Among 9 crystals that contain antimony, we look for one with an electronic permittivity of 1.80, within 0.08, calculating each candidate separately with PBEsol in Quantum ESPRESSO. The table lists the band gap of each candidate, taken from earlier calculations.

```
candidate,structure,band gap (eV)
Cs2AgSbF6,Fm-3m,2.2
KSbF6,Fm-3m,5.3
B3SbAs2,P3m1,0.6
LiSbF6,Fm-3m,4.8
CaSb2O6,P-31m,2.8
Li5SbO5,C2/m,3.1
CsSbP2O8,P-3,3.2
Cs3Sb2Cl9,P321,2.2
NaSbF6,Fm-3m,5.0
```

The choice here is guided by earlier results for crystals that contain antimony: a larger band gap mostly comes with a lower electronic permittivity.

First in line is CsSbP2O8, with a calculated value of 2.85. The result lies above the target. The next candidate therefore has a larger band gap: LiSbF6, at 4.8 eV, which gives 1.93. Next comes NaSbF6, whose band gap of 5.0 eV is closest to the linear estimate of 5.0 eV. Its result is 1.75. The result is close enough to 1.80, so this crystal is the one the search was looking for.